# Search among crystals of space group Cmmm for a target formation energy

One candidate at a time, the formation energy of 11 crystals of space group Cmmm is calculated with MACE-MPA-0 in MACE until one comes to -0.6471 eV/atom, within 0.1000 eV/atom. Candidates and their mean nearest-neighbour distance, from prior calculations:

\begin{tabular}{lr}
\hline
candidate & mean nearest-neighbour distance (Å) \\
\hline
Fe3Co2NiSn6 & 2.6302 \\
Zr2HfPb3O9 & 2.2105 \\
NaSrTa2O6 & 2.1580 \\
MgBi2O6 & 2.1186 \\
Zr2HfSiO8 & 1.9365 \\
MnGe3Te4 & 2.9568 \\
HfWSi4 & 2.6651 \\
GeTeS4 & 2.4787 \\
Ba2SrPb3O9 & 2.3243 \\
TaFeS4 & 2.2868 \\
Hf3O8 & 2.0841 \\
\hline
\end{tabular}

The choice follows a trend seen in earlier results for crystals of space group Cmmm: where the mean nearest-neighbour distance is larger, the formation energy is mostly higher.

Run 1 is HfWSi4. Its formation energy is -0.2987 eV/atom. This is too high, so the next candidate has a smaller mean nearest-neighbour distance: Fe3Co2NiSn6, with 2.6302 Å. It gives -0.0763 eV/atom. Contrary to the rule of thumb, Fe3Co2NiSn6 is further from the target than the previous candidate. The mean nearest-neighbour distance is not the only factor. To bring the value down, GeTeS4 is taken next, with a smaller mean nearest-neighbour distance of 2.4787 Å. It gives 0.1287 eV/atom. With GeTeS4, the result went the wrong way, so the mean nearest-neighbour distance is not all that counts. The search goes on from here. To bring the value down, TaFeS4 is taken next, with a smaller mean nearest-neighbour distance of 2.2868 Å. It gives -0.5800 eV/atom. This crystal meets the criterion, so no further candidates are checked.